## Adjusting biaxial strain in the (11-20) plane to reach a chosen effective electron mass in KNbO3 (R3m)

The question is at which biaxial strain in the (11-20) plane the effective electron mass of KNbO3 (R3m) comes to 0.456 mₑ, within 0.003 mₑ. The runs use r2SCAN+D3(BJ) in the unnamed code. The available settings are -4.5, -3, -1.5 and 0 %. No other setting can be run.

At 0 %, the first run gives 0.722 mₑ.

The value from the first run is too high. That run used an extreme setting, so only one direction is left. We take −1.5 % next. The result is 0.519 mₑ.

Not far enough yet. Going further, to −3 %, gives 0.466 mₑ.

The value moved toward the target but did not reach it. So the run at −4.5 % goes further. It gives 0.458 mₑ.

This is within the tolerance. The search ends.